To find the biaxial strain in the (001) plane that brings the volume per atom of CaPd2As2 (I4/mmm) to 18.31 Å³ within 0.03 Å³, a series of PBEsol calculations was run in VASP. Calculations are, however, available only at -4.5, -3, -1.5 and 0 %, so the answer must be drawn from these settings alone.

Starting at 0 %, one obtains 18.57 Å³. -1.5 % is the setting taken next. The reasoning is straightforward: the value is at present too high, and stretching a crystal usually gives it more volume. At -1.5 % the calculation gives 18.32 Å³. This agrees with the target of 18.31 Å³ to within the tolerance, and the search ends after two runs.